A target elastic constant C44 among crystals of two elements

The question was which of 10 crystals of two elements reaches an elastic constant C44 of 13 GPa within 3 GPa, and we answered it by calculating one candidate at a time with PET-OMat-S in UPET. From earlier calculations, the candidates have the following values of mean nearest-neighbour distance.

```
candidate	mean nearest-neighbour distance (Å)
In2Ni3 (R-3m)	2.60
Ge3Pb (P6_3mc)	2.57
Mg2Pt (P6_222)	2.75
In2Pb (cubic Laves)	3.33
CoNi2 (P-3m1)	2.47
Co3Rh (R-3m)	2.50
Cu3Ag (Cu3Au type)	2.66
Al2Ni (I4/mmm)	2.56
ScCo (CsCl type)	2.70
Sr4Sn3 (I-43d)	3.41
```

Earlier results for crystals of two elements show that those with a larger mean nearest-neighbour distance mostly have a lower elastic constant C44, which guides the choice among these candidates.

1. The first candidate is In2Ni3, whose elastic constant C44 comes out as 37 GPa.
2. The value is above the target, and the next candidate therefore has a larger mean nearest-neighbour distance. For Mg2Pt, with 2.75 Å, the result is 20 GPa.
3. This is too high, so we turned to a crystal with a larger mean nearest-neighbour distance: In2Pb, whose mean nearest-neighbour distance is 3.33 Å, gives 8 GPa.

Taken together, the results so far and the rule guiding the search place the wanted crystal at a mean nearest-neighbour distance between 2.75 Å and 3.33 Å, but none of the remaining untried candidates falls in that range. The closest result was that of In2Pb, at 8 GPa, so the search ends here after three runs without a match.